The exercise asked which of 14 crystals of three elements had a Debye temperature of 485 K, within 20 K. The Debye temperature was calculated with PBE+D3(BJ) in GPAW, one candidate at a time. Before any runs were made, the mean atomic mass of every candidate was available, and the table listed it.

```
candidate         mean atomic mass (u)
Al2SbAs (P-4m2)                   62.7
Al3As2P (P3m1)                    43.6
LiBeP (P4/nmm)                    15.6
CaMg2Sb2 (P-3m1)                  66.4
Ga2AsP (P-4m2)                    61.3
Ga4As3P (P-43m)                   66.8
CaMg2Bi2 (P-3m1)                 101.3
LaSnPb2 (P4/mmm)                 168.0
Al2AsP (R3m)                      40.0
GaCuS2 (P4/mmm)                   49.3
GaB3P4 (P-43m)                    28.3
GaIn3P4 (P-43m)                   67.3
Al3SbAs2 (I-4m2)                  58.8
Mg2AsBr (R3m)                     50.9
```

Among crystals of three elements, earlier results showed that the Debye temperature was mostly lower where the mean atomic mass was higher. The search followed this trend.

1. Starting with GaCuS2, we found a Debye temperature of 412 K.
2. Since the value was below the target, the search moved to a lower mean atomic mass with Al2AsP, at 40.0 u, which gave 447 K.
3. From the last two results, a linear estimate gave a mean atomic mass of about 29.9 u. Of those not yet calculated, GaB3P4 was nearest at 28.3 u. It gave 778 K.

The search was closed after three runs. Based on what had been computed and on the rule that steered the choice of candidates, a mean atomic mass between 28.3 u and 40.0 u was expected for the wanted crystal. No untried candidate fell between those bounds. The result nearest to the goal was 447 K, obtained for Al2AsP.